Calculations with PBE+D3(BJ) in CP2K are used to search 16 crystals that contain cadmium for one whose band gap comes to 0.69 eV, allowing a deviation of 0.09 eV, with one candidate calculated at a time.

Earlier calculations have already provided the formation energy for every candidate, and these values are collected below.

| candidate | formation energy (eV/atom) |
|---|---|
| MgZnCd2Sn4O12 (R3) | -1.5266 |
| BaCd2Sb2 (P-3m1) | -0.5173 |
| In2CdSe4 (I-42m) | -0.5496 |
| CdHgTeSe (R3m) | -0.2810 |
| Cd5TeSe2S2 (I-4m2) | -0.6064 |
| MgZn2CdSe4 (Cm) | -0.7489 |
| ZnCd2SeS2 (P3m1) | -0.6759 |
| MgCdSn2O6 (R3) | -1.7065 |
| Cd3Te2Se (P31m) | -0.4993 |
| Cd2HgSeS2 (P3m1) | -0.4842 |
| CdHgTeS (P-4m2) | -0.3780 |
| CdI2 (R3m) | -0.9568 |
| Cd2PbSe3 (I-4m2) | -0.4299 |
| CdSn3O4 (P4mm) | -1.1166 |
| CdSiAs2 (R3m) | 0.1081 |
| CdGeCl6 (R3) | -1.0187 |

Among crystals that contain cadmium, a higher formation energy has mostly gone together with a smaller band gap in earlier results, which provides a guide for the search. The first crystal calculated is MgZn2CdSe4, which gives 1.19 eV. Because the value exceeds the target, Cd2HgSeS2 is tried next, since its formation energy of -0.4842 eV/atom is higher. It returns 0.18 eV. A straight line through the last two results puts the target at a formation energy of about -0.6179 eV/atom. Among the remaining candidates, Cd5TeSe2S2 comes nearest, with -0.6064 eV/atom, and it gives 0.48 eV. A linear estimate based on the last two results suggests a formation energy of about -0.6919 eV/atom. Of the remaining crystals, ZnCd2SeS2 (-0.6759 eV/atom) lies nearest to this, and its result is 0.68 eV. This is accordingly the crystal that the search set out to find.